We screened 13 crystals that contain cadmium for a transverse speed of sound of 1.42 km/s, within 0.05 km/s, by calculating one candidate at a time with MACE-MPA-0+D3(BJ) in MACE. Earlier calculations had provided the volume per atom for every candidate, as summarised in the following table.

```
candidate      structure  volume per atom (Å³)
HgCdTe2               Cm                35.216
Zn3Cd5S8              Cm                22.904
MgCd4Te2Se3          R3m                30.826
LiAlCd2Te4         I-42m                31.905
ZnCdSiO4            Pmma                11.216
CdS          zinc blende                25.317
ScInCdO4             R3m                13.937
Mg2ZnCdO4             Pm                12.974
MgCd2HgTe4            Cm                34.721
CdSe            wurtzite                28.963
BeCd3Se2S2          Cmm2                23.426
Rb2CdSeSO6          R-3m                17.019
In2CdSeS3             P1                26.265
```

Earlier results for crystals that contain cadmium showed that those with a larger volume per atom mostly had a lower transverse speed of sound. This trend guided the choice of candidates.

The first candidate was LiAlCd2Te4, with a calculated transverse speed of sound of 1.53 km/s. As the result was too high, MgCd2HgTe4 followed, with a larger volume per atom of 34.721 Å³. It gave 1.41 km/s. The result met the target of 1.42 km/s within the tolerance, and this crystal was taken as the one sought.